Target: a mean nearest-neighbour distance of 2.28 Å within 0.01 Å for Co3RuSi8 (C2/m). Variable: pressure. Calculations: PBE, CP2K. Restriction: the setting is limited to 0, 5, 10 and 20 GPa.

First run, at 0 GPa: 2.33 Å. It is known that pressure usually brings the atoms closer together. With the value too high, the search moves to 5 GPa, which gives 2.30 Å. The linear estimate is about 8.3 GPa, and the nearest setting available is 10 GPa. It gives 2.28 Å. That meets the target of 2.28 Å within the tolerance, so no further run is needed.